At which pressure does the density of TiPbTeO2 (I4mm) reach 9.443 g/cm³, to within 0.070 g/cm³? Calculations with PBEsol in VASP answer this. Runs are possible only at 0, 5, 10 and 20 GPa.

A first run is made at 0 GPa. It gives 7.978 g/cm³. The value so far is too low. Since pressure raises the density, the next setting is 5 GPa, on the side this points to. It gives 8.415 g/cm³.

On a linear estimate the target lies at about 16.8 GPa. The nearest setting that can be used is 20 GPa. It gives 9.448 g/cm³. That meets the target of 9.443 g/cm³ within the tolerance, so no further runs are needed.